Using HISS in the unnamed code, we look for a crystal with an ionisation energy of 4.7 eV, within 0.2 eV, among 10 films that contain strontium. The candidates are calculated one by one. The crystal structures had been relaxed with HSE06 before these calculations. The table below lists the band gap for each candidate, taken from earlier calculations.

```
candidate        crystal structure    film  band gap (eV)
Sr2MgSb2(100)               Cmc2_1   7.1 Å          0.885
SrAlGaSe4(100)              P4/nbm  15.3 Å          3.394
Sr2ZnAsP(110)               Cmc2_1  16.3 Å          1.470
SrMg2As2(11-20)              P-3m1  13.2 Å          2.214
SrS3(010)                     Aea2   4.0 Å          3.079
SrTa2O6(11-20)               P-31m   7.9 Å          6.654
Sr2TiO4(100)                I4/mmm   3.9 Å          4.634
SrCa4O5(010)                  C2/m   5.1 Å          3.074
SrGeF6(110)                  Fm-3m  11.9 Å          8.187
SrB2C2(101)                 I4/mcm   8.9 Å          1.423
```

For films that contain strontium, a larger band gap mostly goes with a higher ionisation energy, according to earlier results. This helps us decide which candidate to try.

Our first run is for SrGeF6(110), which gives 10.7 eV. The value is too high, so we choose SrMg2As2(11-20), which has a smaller band gap of 2.214 eV. The calculation gives 4.8 eV. This lies within the tolerance of the target, so we have found our crystal.